Selection of crystals of four elements by maximum zone-centre phonon frequency without LO shift

For 11 crystals of four elements, the maximum zone-centre phonon frequency without LO shift is not yet known. The crystal that reaches 847 cm⁻¹, within 20 cm⁻¹, is located by calculating the candidates successively with PBE in VASP. Listed below is the volume per atom of each candidate, as found in earlier calculations.

```
candidate          volume per atom (Å³)
KLiTa2O6 (Pmm2)                  12.946
LaScBi2O6 (R3)                   15.966
RbKGeF6 (P3m1)                   16.254
CaLiAlP2 (Pmmm)                  23.930
Al3SbAsP (Imm2)                  24.637
Ba2ZrPbO6 (Fm-3m)                15.747
AlCoAgIr (F-43m)                 14.241
Zn3HgSeS3 (P3m1)                 22.626
CsNaICl (R3m)                    39.277
Na2PbPN (P4/mmm)                 19.818
Zr2HfTiS8 (I-42m)                20.513
```

For crystals of four elements, previous results indicate that the maximum zone-centre phonon frequency without LO shift is mostly lower where the volume per atom is larger. The choice of the next candidate is based on this trend. The first calculation concerns AlCoAgIr, and the result is 259 cm⁻¹. This is too low, so a crystal with a smaller volume per atom is taken next: KLiTa2O6, whose volume per atom is 12.946 Å³. It gives 833 cm⁻¹. This crystal is the one sought, and the search concludes after two runs.